Which biaxial strain in the (110) plane gives TiRu (CsCl type) the phonon-limited resistivity at 300 K we want?

At which biaxial strain in the (110) plane does the phonon-limited resistivity at 300 K of TiRu (CsCl type) reach 5.68 μΩ cm, within 0.05 μΩ cm? I answer this with PBEsol calculations in the unnamed code. Keep in mind that the calculations cover just 0, +1, +2 and +3 %. Values in between were not computed.

I begin with 0 %, which yields 5.15 μΩ cm. My first run already used a setting at one end of the range, and its value came out too low. That leaves only settings on one side, so I try +2 % next. It gives 5.67 μΩ cm. This meets the target of 5.68 μΩ cm within the tolerance, and the search stops.